**Finding the thickness of a film with (110) faces that gives AlN (zinc blende) a chosen electron affinity**

At which thickness of a film with (110) faces does the electron affinity of AlN (zinc blende) reach 2.545 eV, within 0.010 eV? This section answers the question with r2SCAN calculations in VASP 6.6.1. The runs can only be made at the following settings: 6.2, 10.8, 15.5 and 20.1 Å.

As a starting point, we take 20.1 Å. The result is 2.510 eV. The first run was made at an extreme setting, and the result was below the target. This leaves settings on one side only. We therefore try 15.5 Å next and obtain 2.539 eV. With this result close enough to 2.545 eV, the search ends after two runs.